Our task is to locate the strain along a shortest lattice vector under uniaxial stress that brings the minimum direct gap of GaSe (single layer) to 2.543 eV, within 0.007 eV, by means of r2SCAN calculations in GPAW 26.7.0. Calculations are available only at the following settings: 0, +0.5, +1 and +1.5 %.

At 0 %, the initial run gives 2.593 eV.

The first run was made at the extreme setting, and the value obtained is too high. Only settings on one side remain, so +0.5 % is taken next. It gives 2.545 eV.

This lies within the tolerance of the target, and the search ends here after two runs.